Dependence of the density of AlGa2N3 (P3m1) on strain along [11-20] under uniaxial stress

The target is a density of 5.10 g/cm³ ± 0.01 g/cm³ for AlGa2N3 (P3m1). The strain along [11-20] under uniaxial stress is varied, and each setting is evaluated with PET-OMat-S in UPET. Calculations are available only at -3, -2, -1 and 0 %.

The first run, at 0 %, gave 5.07 g/cm³. As the result is too low and stretching a crystal usually lowers its density, the search was moved accordingly. With -1 %, 5.10 g/cm³ was obtained. This is within the tolerance of the target, and the search was ended after two runs.